At which biaxial strain in the (010) plane does the mean nearest-neighbour distance of Nb4AsP3 (C2) reach 2.559 Å, within 0.001 Å? I ran PET-MAD-S 1.6 calculations in UPET to find out. Calculations were possible at 0, +0.75, +1.5 and +2.25 %, and at no other settings.

The first calculation, at 0 %, gives 2.547 Å. Stretching a crystal usually moves its atoms apart. Given that the value is too low, +0.75 % is the sensible next setting, and it gives 2.553 Å. The last two runs, joined by a straight line, hit the target at roughly +1.50 %. +1.5 % is the nearest setting I can use, and it gives 2.559 Å. That meets the target of 2.559 Å within the tolerance. The search is finished.